## Finding a target work function among films that contain germanium

Using PBE in GPAW, I calculate the work function of 9 films that contain germanium one by one until one comes to 4.54 eV, within 0.01 eV. From earlier calculations I already know the mean nearest-neighbour distance of every candidate:

| candidate | crystal structure | film | mean nearest-neighbour distance (Å) |
|---|---|---|---|
| GePb(0001) | – | 12 Å, Ge at the surface | 3.11 |
| Ge3C(11-20) | R3m | 5.5 Å | 2.11 |
| W3Si5Ge(010) | Fmm2 | 20.7 Å | 2.58 |
| WMoSi2Ge2(110) | P4mm | 4.6 Å | 2.55 |
| TiPtSiGe(010) | Pmc2_1 | 13.1 Å | 2.51 |
| Fe2SiGe(001) | P2_1 | 13.8 Å | 2.33 |
| SiGeC(11-20) | P3m1 | 8.3 Å | 1.94 |
| VWSi2Ge2(010) | Cmmm | 8.0 Å | 2.55 |
| ZrTiGe2(11-20) | P-6m2 | 4.0 Å | 2.64 |

To pick candidates, I rely on what earlier results show for films that contain germanium: those with a larger mean nearest-neighbour distance mostly have a smaller work function.

For W3Si5Ge(010), the first candidate, I get a work function of 4.33 eV. Since the value is too low, I move to Ge3C(11-20), whose mean nearest-neighbour distance is smaller at 2.11 Å. The result is 4.62 eV. I draw a straight line through the last two points and read off a mean nearest-neighbour distance of about 2.24 Å. Among those left, Fe2SiGe(001) (2.33 Å) is nearest, and I get 4.54 eV. With this result I have found the crystal I was looking for.